Searching for a wanted effective hole mass across crystals that contain gallium

Among 15 crystals that contain gallium, we look for one whose effective hole mass comes to 1.19 mₑ, allowing 0.04 mₑ either way. We calculate the effective hole mass with rSCAN in GPAW, one crystal at a time.

For each candidate, the band gap is already known from earlier calculations. The table that follows lists them.

| candidate | structure | band gap (eV) |
|---|---|---|
| Ga5InAs6 | P3m1 | 0.443 |
| AlGa2InP4 | Pm | 1.586 |
| ZnGa2SiAs4 | I-42m | 1.250 |
| Al5GaAs6 | Pmm2 | 1.772 |
| ScAl2GaN4 | P3m1 | 3.423 |
| AlGa2As2P | I-4m2 | 1.783 |
| ZnAlGaSiAs4 | I-4 | 1.595 |
| YGaO3 | R-3c | 4.653 |
| Al2GaInN4 | P3m1 | 1.716 |
| GaAs | zinc blende | 0.917 |
| Ga2AsP | R3m | 1.414 |
| GaAuS2 | I-42d | 0.345 |
| YGaO3 | P6_3/mmc | 3.073 |
| GaBP2 | P-4m2 | 0.642 |
| AlGa3P4 | P3m1 | 1.771 |

Earlier results for crystals that contain gallium show that those with a larger band gap mostly have a larger effective hole mass as well. We can use this to guide our choice among the candidates.

We start with AlGa3P4, whose effective hole mass comes out as 0.31 mₑ. Too low, so next comes ScAl2GaN4 with a larger band gap of 3.423 eV, giving 0.75 mₑ. Since the value is too low, a crystal with a larger band gap is chosen next. This is YGaO3 (R-3c), with 4.653 eV, and it gives 1.17 mₑ. That is within the tolerance, which means we have found the crystal we wanted.